At which biaxial strain in the (010) plane does the mean nearest-neighbour distance of Fe5Co3B4 (Cm) come to 2.0676 Å, within 0.0005 Å? I answered this with calculations using LDA in VASP. Only -2.4, -1.6, -0.8 and 0 % can be used as settings.

I started at 0 %, which gives 2.0745 Å. I found the value to be too high. As stretching a crystal usually moves its atoms apart, the next setting to try was −0.8 %, and it gave 2.0710 Å.

A linear estimate from the last two points gives about −1.58 %, so I chose the nearest available setting, −1.6 %. This yields 2.0674 Å. The value is within the tolerance, so the search was complete after three runs.